Sought here is the biaxial strain in the (100) plane at which SnO2 (rutile) attains a band gap of 0.831 eV, within 0.020 eV, as calculated with PBEsol in Quantum ESPRESSO. For this search, the permitted settings are -1, 0, +1 and +2 % and no others.

A first run at 0 % results in 0.918 eV. Since the value is too high and the direction is not yet known, a second run follows at -1 %, giving 1.038 eV.

From a linear estimate through the last two runs, the target lies at about +0.7 %. The closest setting, +1 %, gives 0.819 eV. This lies within the tolerance, and the search ends here.